Among 8 crystals of space group P4_2/mnm, we want one whose band gap is 3.69 eV, within 0.10 eV. The band gap is calculated for each candidate in turn, with PBEsol in the unnamed plane-wave code.

We already have the shortest interatomic distance of every candidate from earlier calculations. The table sums it up.

| candidate | shortest distance (Å) |
|---|---|
| WTe2 | 2.66 |
| BP | 1.94 |
| BN | 1.53 |
| In3Ru | 2.65 |
| GaAs | 2.44 |
| InP | 2.53 |
| GaN | 1.92 |
| BAs | 2.04 |

Among crystals of space group P4_2/mnm, those with a larger shortest interatomic distance mostly have a smaller band gap, judging by earlier results. That shapes which candidate we try. Our first run is on WTe2, which gives 0.00 eV. The result is below target, so a smaller shortest interatomic distance is called for. GaN has 1.92 Å and comes out at 1.87 eV. Below target, so on to BN, where the shortest interatomic distance is smaller (1.53 Å). It gives 4.58 eV. Closing note on this search. The results so far, read together with the guiding rule, put the shortest interatomic distance of the wanted crystal between 1.53 Å and 1.92 Å. Among the candidates not yet tried, none has a shortest interatomic distance in that range. Nearest so far: 4.58 eV, for BN.